### Adjusting the biaxial strain in the (010) plane to bring MnFe3 (Pmm2) to a target strain normal to the plane

At what biaxial strain in the (010) plane does the strain normal to the plane of MnFe3 (Pmm2) reach 0.81 %, within 0.08 %? To be settled by PBEsol calculations in Quantum ESPRESSO. Calculations are limited to the settings -1.6, -0.8, +0.8 and +1.6 %.

Run 1, at +0.8 %, gives −0.39 %. The result is too low, and a crystal that is stretched in a plane usually gets thinner across it. Moved to −0.8 % accordingly, which gives 0.37 %.

A straight line through the last two runs reaches the target at about −1.73 %. Nearest available setting is −1.6 %, which gives 0.77 %. That meets the target of 0.81 % within tolerance. No further runs needed.

The table below gives every run, in the order carried out.

```
strain (%)  normal strain (%)
0.8                     −0.39
−0.8                     0.37
−1.6                     0.77
```